Finding a crystal with a required effective electron mass among crystals of space group Cmmm that contain bromine

Here we search 12 crystals of space group Cmmm that contain bromine for one with an effective electron mass of 0.16 mₑ, accepting a deviation of 0.01 mₑ. The calculations, made one candidate at a time, use PBEsol in VASP 6.6.1. The table below lists the minimum direct gap of each candidate, as known from earlier calculations.

| candidate | minimum direct gap (eV) |
|---|---|
| Cs3I2Br | 3.849 |
| Cs2Pb2IBr5 | 1.460 |
| SnBrCl | 1.773 |
| PbBrCl | 2.722 |
| Cs2Pb2I3Br3 | 1.297 |
| RbKAl2Br8 | 2.224 |
| Cs2Ca2BrCl5 | 5.032 |
| SrBrCl | 4.761 |
| Rb2Ca2BrCl5 | 4.640 |
| K2Ca2BrCl5 | 4.454 |
| Mg2AlTlBr8 | 1.756 |
| Cs5Br2Cl3 | 4.689 |

It helps to know a trend seen in earlier results for crystals of space group Cmmm that contain bromine: a larger minimum direct gap usually comes with a larger effective electron mass. We rely on this trend when picking candidates.

Our starting candidate is Mg2AlTlBr8, whose effective electron mass is found to be 0.49 mₑ. Because this is too high, the next run is for Cs2Pb2I3Br3, a crystal with a smaller minimum direct gap (1.297 eV). It yields 0.16 mₑ. Since the value lies within the tolerance, this is the crystal we set out to find. In total the search required two runs.